Ni2SiGe (P2_1): in-plane stress against biaxial strain in the (001) plane

This run series determines the biaxial strain in the (001) plane at which the in-plane stress of Ni2SiGe (P2_1) reaches 3.0 GPa, within 0.3 GPa. Each run is a PBEsol calculation in VASP. Only the settings -2, -1, +1 and +2 % are available for runs.

The search starts at +1 %. The result is 1.6 GPa. The value so far is too low. Since more stretching needs more tensile stress, the next setting is taken from the side this points to. That setting is +2 %. It gives 3.1 GPa.

The result matches the target of 3.0 GPa within the tolerance. No further runs are needed. Interpolation gives about +1.93 % as the setting for exactly 3.0 GPa.